Which biaxial strain in the (0001) plane gives MgZnO2 (R3m) a mean nearest-neighbour distance of 1.975 Å? We accept any result within 0.001 Å. To find out, we run PBE+D3 calculations in VASP 6.6.1. Keep in mind that only a few settings are available. They are -0.75, 0, +0.75 and +1.5 %.

At 0 %, the first calculation yields 1.981 Å. The current value is too high. Here the physics helps, since stretching a crystal usually moves its atoms apart. The next setting is therefore −0.75 %. It gives 1.975 Å. That is what we wanted. The target of 1.975 Å is reached within the tolerance, and the search ends after two runs.